### The volume per atom of Ge3Sn3As8 (R3) as a function of strain along [0001] under uniaxial stress

Calculations with r2SCAN, done in the unnamed plane-wave code, are used to find the strain along [0001] under uniaxial stress at which the volume per atom of Ge3Sn3As8 (R3) comes to 25.272 Å³, within a tolerance of 0.020 Å³. For reference, the available settings are -3, -2, -1 and 0 %, and no others.

At 0 %, the first calculation yields 25.415 Å³.

It is known that stretching a crystal usually gives it more volume. With the current value too high, the next setting to try is -2 %, which yields 25.123 Å³.

From the last two runs, a linear estimate gives roughly -1.0 %. The next run is at -1 %, the nearest available setting, with a result of 25.264 Å³.

This falls within the tolerance, so the search is complete.

All runs described so far appear in the following table, in the order they were carried out.

```
strain (%),volume per atom (Å³)
0,25.415
-2,25.123
-1,25.264
```